Target: a band gap of 2.811 eV for Tl2SnCl6 (Fm-3m), within 0.010 eV. Parameter: share of Tl replaced by Cs. Method: r2SCAN+rVV10 in the unnamed plane-wave code. Runs are limited to 0, 25, 50, 75 and 100 %.

The first run, at 75 %, gives 3.000 eV. The result exceeds the target. A second run at 50 %, needed to establish the direction, yields 2.951 eV. Continuing in the same direction, a run at 25 % gives 2.876 eV. A straight line through the last two runs reaches the target at about 3 %. The nearest available setting is 0 %, which gives 2.808 eV. The deviation from the target is within the tolerance, which ends the search.